**A search of crystals of three elements for a target Fermi velocity**

This section shows how to search a set of 13 crystals of three elements for a Fermi velocity of 3.9 ×10⁵ m/s, within 0.2 ×10⁵ m/s. The Fermi velocity of each candidate is calculated in turn with r2SCAN in VASP 6.6.1. The following table gives the volume per atom for every candidate. These values were obtained in earlier calculations.

\begin{tabular}{lrr}
\hline
candidate & structure & volume per atom (Å³) \\
\hline
Ag2AuGe & F-43m & 17.637 \\
Co2CuAg & P-6m2 & 12.910 \\
TlAuAs2 & P4/mmm & 23.384 \\
Mn2CoNi & P4/mmm & 11.996 \\
NbAlN2 & P3m1 & 11.955 \\
LiLu2Pt & Heusler & 20.103 \\
LaInAg2 & Heusler & 23.319 \\
ZrMoSi2 & Pmm2 & 16.469 \\
Ni2AgSn & F-43m & 14.644 \\
Hf2AlCu & Heusler & 17.590 \\
NaCdO2 & P4/mmm & 12.124 \\
TiZnNi2 & Heusler & 12.297 \\
FeCoNi & I4mm & 11.075 \\
\hline
\end{tabular}

To choose among the candidates, we can draw on earlier results for crystals of three elements. In these, crystals with a larger volume per atom mostly have a higher Fermi velocity.

To begin with, we calculate NbAlN2 and find a Fermi velocity of 3.0 ×10⁵ m/s. This is too low, so we next choose a crystal with a larger volume per atom: Co2CuAg, whose volume per atom is 12.910 Å³. It gives 5.5 ×10⁵ m/s. Assuming a straight line through the two most recent points, the target should correspond to a volume per atom of about 12.299 Å³. We therefore calculate TiZnNi2, whose volume per atom of 12.297 Å³ is closest, and obtain 3.8 ×10⁵ m/s. This crystal meets the target within the tolerance, which concludes the search.